The band gap is to be calculated, candidate by candidate, for 13 crystals that contain gallium until one matches 2.45 eV within 0.10 eV. All runs use G0W0@PBEsol in VASP. The crystal structures were relaxed beforehand with PBE.

For all candidates, the mean atomic mass is available beforehand:

| candidate | structure | mean atomic mass (u) |
|---|---|---|
| GaAl3N4 | Pmm2 | 25.84 |
| ScAl2GaS6 | R3 | 36.10 |
| GaInBN3 | P3m1 | 39.56 |
| Al2GaP3 | Cmc2_1 | 36.10 |
| Ga3AlN4 | Pm | 36.52 |
| GaP | zinc blende | 50.35 |
| GaP | R-3m | 50.35 |
| GaAlN2 | P-6m2 | 31.18 |
| AlGaCu2O4 | C2/m | 35.97 |
| Li2GaInO4 | P-3m1 | 32.80 |
| ScGaO3 | R32 | 32.54 |
| AlGaCu2O4 | P-3m1 | 35.97 |
| AlGaInAsP2 | Pmm2 | 58.07 |

Among crystals that contain gallium, previous calculations indicate that those with a higher mean atomic mass tend to have a smaller band gap. The search uses this trend.

Starting with GaAlN2, we obtain a band gap of 2.90 eV.

The result exceeds the target. We turn to AlGaCu2O4 (C2/m), whose mean atomic mass is higher at 35.97 u, and obtain 2.36 eV.

This is the crystal sought, and the search ends after two runs.